This entry records a search for the biaxial strain in the (111) plane that brings the density of CeO2 (fluorite) to 7.390 g/cm³, with a tolerance of 0.010 g/cm³. Each run uses PBEsol in VASP. Results can only be obtained for -2, -1, 0, +1 and +2 %.

A first run at 0 % yields 7.269 g/cm³.

At this stage the result is too low. It is known that stretching a crystal usually lowers its density, so the search moved to -2 %, which gave 7.396 g/cm³.

The target is met at -2 %, where the value is 7.396 g/cm³. The search took two runs.